Among 12 crystals of four elements, we look for one with a band gap of 1.53 eV ± 0.10 eV. Candidates are calculated one by one with HSE06 in the unnamed plane-wave code. The calculations start from structures that had already been relaxed with PBE. The candidates and their known mean atomic masses:

```
candidate   structure  mean atomic mass (u)
Al3Ga2BN6        P3m1                    26
RbKNiO2          Cmcm                    43
Mg3Zn4CdO8         Pm                    36
Cd6Te3SeS2       P31m                   100
ZnCdSeS          P3m1                    72
LuYSc2O6       P4/mmm                    45
ScAl2GaO6       P-3m1                    26
MgGe2TeO6       Fm-3m                    39
Sr2SiN2Cl2       C2/m                    43
YAlIn2N4         Pmm2                    50
YScAl2O6         Imm2                    28
LiGe2BiO6      P4/mmm                    46
```

Among crystals of four elements, a higher mean atomic mass has mostly gone with a smaller band gap in earlier results, and the search uses this.

MgGe2TeO6 is calculated first and gives 3.31 eV.

The value is too high. Moving to a higher mean atomic mass, we take ZnCdSeS, whose mean atomic mass is 72 u, and obtain 1.60 eV.

That matches the target of 1.53 eV, and the search among the crystals stops here.